# Memo: biaxial strain in the (001) plane needed to reach a target strain normal to the plane for MgAuSb (half-Heusler)

To find the biaxial strain in the (001) plane that brings the strain normal to the plane of MgAuSb (half-Heusler) to -2.52 % (within 0.20 %), a series of PBEsol calculations was run in SIESTA 5.4.2. Runs are available only at -2, -1, +1 and +2 %.

A first calculation at -1 % returns 1.30 %. Current result: too high. It is known that a crystal that is stretched in a plane usually gets thinner across it. That points to +2 %, which gives -2.40 %. That meets the target: at +2 %, the result is -2.40 %, after two runs in total.